A maximum zone-centre phonon frequency without LO shift of 696.3 cm⁻¹, to within 10.0 cm⁻¹, is sought among 14 crystals that contain aluminium. One candidate at a time is calculated with r2SCAN in the unnamed code. For each candidate, the volume per atom from earlier calculations is given in the table below.

| candidate | structure | volume per atom (Å³) |
|---|---|---|
| ScAlCu2SeS3 | P1 | 20.31 |
| Al3As2P | I-4m2 | 22.07 |
| AlGa2As2N | P3m1 | 18.37 |
| Al2SbP | P3m1 | 24.72 |
| AlGaAu2S4 | I-4 | 20.98 |
| AlGaSbAs | P3m1 | 25.90 |
| Sc3AlInN5 | R3m | 11.01 |
| Sc2AlN3 | I4/mmm | 10.49 |
| GaAlN2 | R-3m | 8.81 |
| Al4Ni3Rh | P4/mmm | 12.16 |
| Al2In2AsP3 | Amm2 | 23.57 |
| Al5SbAs3P | R3m | 23.62 |
| AlGa3Sb2As2 | Cmm2 | 25.82 |
| Al6As5P | P3m1 | 22.49 |

In earlier results for crystals that contain aluminium, the volume per atom and the maximum zone-centre phonon frequency without LO shift mostly change in opposite directions: a larger volume per atom is accompanied by a lower maximum zone-centre phonon frequency without LO shift. The choice of candidates follows this trend.

The first candidate is ScAlCu2SeS3, and its maximum zone-centre phonon frequency without LO shift comes out as 431.6 cm⁻¹.

Since the result is too low, a smaller volume per atom is required. The candidate GaAlN2 (8.81 Å³) gives 714.9 cm⁻¹.

A straight line through the last two results puts the target at a volume per atom of about 9.57 Å³. Of the remaining candidates, Sc2AlN3 comes nearest (10.49 Å³) and gives 737.7 cm⁻¹.

For Sc2AlN3, the rule of thumb fails, as the result departs from the target. Other factors besides the volume per atom must play a part, and the search proceeds. As the value lies above the target, Al4Ni3Rh is selected, having a larger volume per atom of 12.16 Å³. It gives 405.4 cm⁻¹.

A straight line through the last two results puts the target at a volume per atom of about 10.70 Å³. Of the candidates left, Sc3AlInN5 comes nearest, at 11.01 Å³. It gives 700.9 cm⁻¹.

For Sc3AlInN5, 700.9 cm⁻¹ is found, which satisfies the target. In all, five runs were required.